# On the strain along [0001] under uniaxial stress required for a prescribed transverse strain of GeSn4C3 (P3m1)

This study seeks the strain along [0001] under uniaxial stress that brings the transverse strain of GeSn4C3 (P3m1) to 0.553 %, within 0.060 %, by means of rev-vdW-DF2 calculations with VASP 6.6.1. In the present work, only the settings -1.5, -0.75, +0.75 and +1.5 % were accessible to calculation.

An initial calculation at +0.75 % yields -0.259 %. The value obtained so far is too low. Since a crystal that is stretched in one direction usually shrinks across it, the next run used -0.75 %, which gave 0.324 %.

A linear estimate from the last two runs gives about -1.34 %. The nearest setting that can be used is -1.5 %, yielding 0.540 %. With this result inside the tolerance, the search is complete after three runs in total.